Screening crystals that contain chromium by their effective hole mass

The task is to find, among 11 crystals that contain chromium, a crystal whose effective hole mass is 2.82 mₑ, allowing a deviation of 0.06 mₑ. We calculate the candidates one after another with rev-vdW-DF2 in VASP.

For each candidate, the band gap is known from earlier calculations and is shown below.

```json
[
  {"candidate": "CrWSe4 (P-6m2)", "band gap (eV)": 0.32},
  {"candidate": "CrCuP2S6 (C2)", "band gap (eV)": 0.66},
  {"candidate": "Cr2I3Cl3 (Amm2)", "band gap (eV)": 0.86},
  {"candidate": "Cr2Br3Cl3 (R3)", "band gap (eV)": 1.42},
  {"candidate": "CrWO6 (P2_1/m)", "band gap (eV)": 0.99},
  {"candidate": "CrMo3O12 (Pm)", "band gap (eV)": 1.01},
  {"candidate": "CrClO (Pmmn)", "band gap (eV)": 0.59},
  {"candidate": "CrAgP2Se6 (C2)", "band gap (eV)": 0.53},
  {"candidate": "CrHg2O4 (C2/c)", "band gap (eV)": 0.86},
  {"candidate": "Cr3AlCl4O4 (Amm2)", "band gap (eV)": 0.84},
  {"candidate": "Cr3InCl4O4 (Fmm2)", "band gap (eV)": 0.93}
]
```

Among crystals that contain chromium, a larger band gap has mostly gone together with a larger effective hole mass in earlier results. This helps us decide which candidate to try next.

To begin with, we calculate Cr2I3Cl3 and find an effective hole mass of 2.13 mₑ. Since the value is too low, the next candidate should have a larger band gap. We take CrMo3O12 (1.01 eV) and find 1.80 mₑ. Contrary to the rule of thumb, CrMo3O12 moves the result away from the target. We should keep in mind that other factors besides the band gap play a part. We are below the target, so we look for a larger band gap. The choice falls on Cr2Br3Cl3, with 1.42 eV, which gives 2.79 mₑ. Since the value lies within the tolerance, this is the crystal we set out to find. In total the search required three runs.